Which of 11 crystals that contain sodium has a minimum direct gap of 1.35 eV within 0.20 eV? Candidates calculated in turn with WC using SIESTA 5.4.2. Crystal structures were relaxed with r2SCAN before these calculations. Mean atomic mass of each candidate, already known:

```
candidate            mean atomic mass (u)
Na3GaF6 (Fm-3m)                        25
Na3AlF6 (Fm-3m)                        21
Na2GeO3 (Cmc2_1)                       28
Na5LiC6 (Imm2)                         16
Na3InF6 (Fm-3m)                        30
NaNbN2 (R-3m)                          36
NaAuC2N2 (R-3)                         45
Na2TaNbO6 (Pmm2)                       42
CsNaPdI2Br4 (I-4m2)                    93
NaCoO2 (R-3m)                          28
Na3ScF6 (Fm-3m)                        23
```

Guide for the search: in earlier results for crystals that contain sodium, minimum direct gap mostly falls as mean atomic mass rises, a higher mean atomic mass going with a smaller minimum direct gap.

First candidate: Na3AlF6. Minimum direct gap: 6.23 eV. Above target. The next candidate, CsNaPdI2Br4, has a higher mean atomic mass of 93 u and returns 0.57 eV. Below target, so lower mean atomic mass next: NaAuC2N2, mean atomic mass 45 u, gives 1.40 eV. This is the crystal sought. Search closed.